Goal: find among 10 sheets that contain tellurium one with an ionisation energy of 4.47 eV within 0.04 eV. Candidates are calculated one after another using PBE+D3(BJ) in VASP. For each candidate, the band gap is already known from earlier calculations. The values are:

```
candidate,form,band gap (eV)
TeO2,single layer,2.6
Bi2Te3,2 layers,0.6
Sb2Te2O,2 layers,0.4
Bi2Sb4Te6Se3,2 layers,0.4
Bi2Te2Se,"turned 180°, Te over Te",0.7
GaIn5Te3Se3,single layer,1.5
HfTeS,single layer,0.0
Sc4Te3Se3,single layer,0.5
InTeI,2 layers,1.2
BiSbTe3,"turned 180°, Te over Sb",0.5
```

The search relies on earlier results for sheets that contain tellurium. In these, the ionisation energy is mostly higher where the band gap is larger.

Bi2Te3 is calculated first. It gives 4.97 eV.

That is too high. Next comes a crystal with a smaller band gap: Sb2Te2O, at 0.4 eV. It gives 4.49 eV.

The target was 4.47 eV. This crystal meets it. No further candidates are needed.